### Finding a target band gap among crystals of three elements

This search covers 13 crystals of three elements. The target is a band gap of 2.022 eV, within 0.100 eV. We run PBEsol in Quantum ESPRESSO for one candidate at a time. The crystal structures were relaxed beforehand with another method, PBE. We already know the mean atomic mass of all candidates. The table gives it.

| candidate | mean atomic mass (u) |
|---|---|
| Zr3Si3N8 (P-6) | 34 |
| AlWN2 (P3m1) | 60 |
| Mg6Se5S (P3m1) | 48 |
| Nb2AsP (Imm2) | 73 |
| AlIn2As3 (I-4m2) | 80 |
| WMoO6 (R-3m) | 47 |
| NaNbO2 (P6_3/mmc) | 37 |
| ScAl5N6 (R3) | 22 |
| Ta5WN6 (P-31m) | 98 |
| CrMo7N8 (P3m1) | 52 |
| ScInN2 (R3m) | 47 |
| CaZnO2 (P-6m2) | 34 |
| Ni2SiGe (Pmn2_1) | 55 |

This rule holds for crystals of three elements in earlier results: if the mean atomic mass is higher, the band gap is mostly smaller. It guides the search.

The search begins with WMoO6, which gives 0.179 eV. This falls short. We try ScAl5N6, with a lower mean atomic mass of 22 u. It gives 3.753 eV. This is too high. So we pick a crystal with a higher mean atomic mass: NaNbO2, with 37 u. It gives 1.310 eV. The value is below the target. So the next crystal should have a lower mean atomic mass. Zr3Si3N8 has 34 u, and it gives 2.027 eV. So this crystal is the one we wanted. We stop.